**Locating a chosen maximum zone-centre phonon frequency without LO shift among crystals that contain lead**

The task is to find, among 11 crystals that contain lead, one whose maximum zone-centre phonon frequency without LO shift is 523 cm⁻¹ within 20 cm⁻¹. Candidates are calculated one by one with PBEsol, using the unnamed code.

Values of the volume per atom, known from earlier calculations, are available for all candidates and are gathered below.

```
candidate      structure  volume per atom (Å³)
CaNb2PbO6         P4/mmm                 12.89
ZrSnPb2O6         P4/mmm                 13.86
AlGa3Si4Pb4H4       P3m1                 17.88
WPbSe4            I4_1/a                 27.88
Ag2PbO2         I4_1/amd                 16.50
ZrHfPb2O6         P4/mmm                 14.09
Sr2FePbO6           I4/m                 12.84
SiSn2Pb           P2_1/m                 32.16
TlPbI3              Cmcm                 39.64
HfRu2PbO6         P4/mmm                 11.53
LiPbAs          P4_2/mmc                 27.21
```

For crystals that contain lead, earlier results link a larger volume per atom to a lower maximum zone-centre phonon frequency without LO shift in most cases. The choice of the next candidate follows this rule. Calculated first, ZrHfPb2O6 has a maximum zone-centre phonon frequency without LO shift of 758 cm⁻¹. Above the target as it is, this result calls for a crystal with a larger volume per atom. The choice falls on AlGa3Si4Pb4H4, with 17.88 Å³, which gives 1214 cm⁻¹. With AlGa3Si4Pb4H4, the result departs from the target rather than approaching it. This shows that the volume per atom is not all that matters, and the search continues. Since the value exceeds the target, the search moves to TlPbI3, whose volume per atom of 39.64 Å³ is larger. Its result is 106 cm⁻¹. A straight line through the last two results puts the target at a volume per atom of about 31.45 Å³. Of the crystals left, SiSn2Pb comes nearest, at 32.16 Å³, and gives 320 cm⁻¹. The linear estimate from the last two results is a volume per atom of about 25.06 Å³. Closest to this among those left is LiPbAs at 27.21 Å³, giving 531 cm⁻¹. Here the target of 523 cm⁻¹ is met, and the crystal in question has been found after five runs.